The question is simple: for which strain along [111] under uniaxial stress does the transverse strain of LiCl (rock salt) come to 0.20 %, within a margin of 0.04 %? Calculations with PET-MAD-S 1.6 in UPET supply the answer. The calculations can only be run at a fixed set of settings, however: -2, -1, +1 and +2 %.

The first run, at -2 %, gives 0.44 %. Because a crystal that is stretched in one direction usually shrinks across it, a value that is too high points towards +1 %. Running that setting yields -0.20 %. If the last two results are joined by a straight line, the target lies at about -0.9 %. The nearest setting available, -1 %, gives 0.21 %. That is within the tolerance, so the search stops here.